The question here is which share of As replaced by Sb brings the lattice parameter c of AlIn4As2P3 (Cm) to 17.198 Å, within 0.030 Å. I ran LDA in VASP 6.6.1 to find it. The available runs cover 0, 25, 50, 75 and 100 % and nothing in between.

The run at 50 % comes out at 17.337 Å. That is too high, and one run does not tell me which way to go, so I try 100 % next. It gives 17.641 Å. By a linear estimate from the last two runs, the target lies near 27 %. I run the closest available setting, 25 %, and get 17.212 Å. This lies close enough to the target of 17.198 Å, and I stopped after three runs.